At which biaxial strain in the (111) plane does the volume per atom of Ge3N4 (Fd-3m) reach 9.622 Å³, within 0.020 Å³? We answer this with LDA calculations in GPAW. Runs can be performed at -1, 0, +1 and +2 %, but not at any intermediate setting.

Starting at 0 %, we obtain 9.788 Å³.

Given that stretching a crystal usually gives it more volume, we step from a result that is too high to −1 %. There we find 9.626 Å³. This matches the target of 9.622 Å³ within the tolerance, so the search ends.